We want to find the biaxial strain in the (001) plane at which YScSi2O7 (C2) has a minimum direct gap of 4.853 eV, within 0.006 eV. The runs are done with PBE, using VASP. It is worth stating the constraint explicitly: the only settings available for runs are -1, -0.5, 0, +0.5 and +1 %.

At 0 %, the starting point, the result is 4.820 eV. We are too low, but one run does not show which direction raises the value. A second run at +1 % gives 4.719 eV.

Treating the last two runs as lying on a straight line, the target falls at about −0.33 %. At −0.5 %, the nearest available setting, we find 4.837 eV. The last step went the right way but not far enough, so we go on to −1 %. This gives 4.852 eV. With this the target of 4.853 eV is reached within the tolerance, and the search ends after four runs.